At which biaxial strain in its plane does Hf2TiSnS8 (single layer) attain a film height of 2.844 Å, to within 0.006 Å? This was determined from SevenNet-0 calculations performed with SevenNet 0.13.0. Calculations are available only at the following settings: 0, +0.8, +1.6 and +3.2 %.

The first run, at +1.6 %, gives 2.902 Å. As the result lies above the target and a single run does not indicate which way to proceed, we tried 0 %, which gives 2.963 Å. A linear estimate from the last two results places the target near +3.12 %. At the closest available setting, +3.2 %, we obtain 2.844 Å. The tolerance is thus satisfied, and the search terminates after three runs.

The table below summarizes all runs described above, in chronological order.

\begin{tabular}{lr}
\hline
strain (\%) & height (Å) \\
\hline
1.6 & 2.902 \\
0 & 2.963 \\
3.2 & 2.844 \\
\hline
\end{tabular}